There are 8 candidates, all crystals that contain gallium. The goal is a volume per atom of 14.1 Å³, with a tolerance of 0.5 Å³. Calculations use PBE in VASP 6.6.1, one crystal at a time. The table below gives the known mean atomic mass of each candidate.

| candidate | structure | mean atomic mass (u) |
|---|---|---|
| GaFe2Cu2Ag3 | Pmmm | 79.01 |
| GaInN2 | P6_3mc | 53.14 |
| AlGaIn2As3P | Pmm2 | 72.76 |
| YCr6Al2Ga4 | Immm | 56.44 |
| ScAlGa4As6 | Cm | 66.70 |
| GaAuTeS | R3m | 106.59 |
| Ga4Sb3As | P-4m2 | 89.89 |
| YAl2Ga4AsN8 | I-4m2 | 38.05 |

Earlier results for crystals that contain gallium show a trend. Those with a higher mean atomic mass mostly have a larger volume per atom. This guides the choice. Candidate one is GaInN2. Result: 13.1 Å³. Too low. ScAlGa4As6, with a higher mean atomic mass of 66.70 u, comes next. It yields 24.6 Å³. A straight line through the last two results points to a mean atomic mass of roughly 54.32 u. Among those left, YCr6Al2Ga4 is nearest with 56.44 u. Its result is 14.7 Å³. The search is complete, with three runs made in total. It did not find the wanted crystal. Its mean atomic mass should be between 53.14 u and 56.44 u, judging by the results and the search rule. The untried candidates all lie outside that range. YCr6Al2Ga4's result of 14.7 Å³ was the closest.